At which biaxial strain in the (001) plane does the minimum direct gap of Lu2NbAlO7 (Cm) reach 6.36 eV, within 0.01 eV? This was determined by HSE06@PBE calculations in GPAW 26.7.0. All calculations start from structures relaxed with r2SCAN. Only the following settings can be computed: -0.8, 0, +0.8 and +1.6 %.

A first calculation at -0.8 % gives a value of 6.40 eV.

With the first run at the outermost setting and its value too high, only settings on the opposite side are left to consider. The next run, at +0.8 %, gives 6.30 eV.

According to a straight line through the last two values, the target should be met at roughly -0.16 %. The run at 0 %, the nearest setting available, gives 6.35 eV.

This result is close enough to the target, within the stated tolerance, and the search ends at this point.

The runs described above are listed below in the order in which they were carried out.

| strain (%) | minimum direct gap (eV) |
|---|---|
| -0.8 | 6.40 |
| 0.8 | 6.30 |
| 0 | 6.35 |